In-plane stress of Zn2Si (antifluorite) as a function of biaxial strain in the (001) plane

The question addressed is at which biaxial strain in the (001) plane the in-plane stress of Zn2Si (antifluorite) comes to -2.638 GPa, within 0.200 GPa. It is answered with HSE06 calculations in the unnamed plane-wave code. Only the settings -2, -1, +1 and +2 % are available for runs.

The search is started at +2 %, where 1.769 GPa is obtained.

The value obtained so far is too high. Since more stretching needs more tensile stress, +1 % was run next, and 1.157 GPa was obtained.

The last step went the right way but not far enough, so -2 %, further on, is run next. It gives -2.630 GPa.

This is within the tolerance, and the search ends after three runs.